Search over biaxial strain in the (001) plane for a target maximum zone-centre phonon frequency without LO shift in SiGe2SnO8 (P2/m)

The biaxial strain in the (001) plane is sought at which SiGe2SnO8 (P2/m) has a maximum zone-centre phonon frequency without LO shift of 847.96 cm⁻¹ (tolerance 0.80 cm⁻¹). Runs are done with PBEsol in VASP. The search is confined to -1, -0.5, 0, +0.5 and +1 %, since runs are possible at these settings only.

At 0 %, the first calculation yields 844.90 cm⁻¹. Too low. With one point the trend is unknown, so −0.5 % is tried next, giving 848.48 cm⁻¹. That meets the target of 847.96 cm⁻¹ within the set tolerance, so no further runs are needed.